Finding the pressure that gives SnSb2Te4 (R-3m) a target band gap

For SnSb2Te4 (R-3m), the pressure is sought at which the band gap comes to 0.093 eV (within 0.040 eV). Calculations with HSE06 in VASP 6.6.1 were used for this. The structures used were not relaxed with the present method but had been relaxed earlier with r2SCAN+rVV10. It should be kept in mind that calculations are possible at 0, 1.5, 3 and 6 GPa and at no other settings.

The first run, at 0 GPa, gives 0.499 eV.

The first run was made at an extreme of the available settings, and its result was too high. Only settings on one side therefore remain, so 1.5 GPa was tried next. This gave 0.318 eV.

A straight line through the last two runs reaches the target at about 3.4 GPa. The nearest available setting is 3 GPa, which gives 0.203 eV.

Moving in the same direction, a run at 6 GPa was made, since the last step did not go far enough. It yields 0.000 eV.

The closest result is 0.000 eV, obtained with 6 GPa, and it is still outside the tolerance. The target of 0.093 eV lies between the results for 3 GPa and 6 GPa, which are neighbouring settings, so no further setting can be tried. Linear interpolation gives about 4.6 GPa as the point where the target would be reached.